We look among 12 crystals of space group P4/mmm for one with a formation energy of −2.913 eV/atom, within 0.100 eV/atom. Each candidate is calculated separately with PBE in Quantum ESPRESSO.

Earlier calculations give the mean nearest-neighbour distance of each candidate, as listed in the table below.

| candidate | mean nearest-neighbour distance (Å) |
|---|---|
| RbSnIBr2 | 3.213 |
| LaVSO2 | 2.223 |
| AgMo3 | 2.736 |
| Ba2ZrSnO6 | 2.271 |
| Sr2LaNbO6 | 2.270 |
| ZrTiGe2 | 2.675 |
| GeSnSe2 | 2.937 |
| Zn2AlNi3 | 2.498 |
| FeCoNi5Pt | 2.512 |
| LiAl3Ni12 | 2.507 |
| CuPbPF | 2.301 |
| KScHf2O6 | 2.184 |

Among crystals of space group P4/mmm, a larger mean nearest-neighbour distance has so far mostly gone with a higher formation energy. This guides the choice of the next candidate. The first candidate is CuPbPF, and its formation energy comes out as −0.581 eV/atom. The value exceeds the target, so KScHf2O6, with a smaller mean nearest-neighbour distance of 2.184 Å, comes next and gives −2.914 eV/atom. We have found the crystal we were looking for, after two runs.